**Finding the pressure at which AlSb (zinc blende) reaches a set density**

Using PBEsol in VASP, runs at several settings of pressure are made until the density of AlSb (zinc blende) lies within 0.02 g/cm³ of 4.48 g/cm³. Runs can be done only at 0, 2, 4 and 6 GPa.

At 0 GPa, the first run gives 4.21 g/cm³. Known from physics: pressure raises the density. With the current value too low, the search moves to 4 GPa and obtains 4.49 g/cm³. This is within the tolerance, so the search ends here. For exactly 4.48 g/cm³, interpolation between the runs suggests about 3.86 GPa.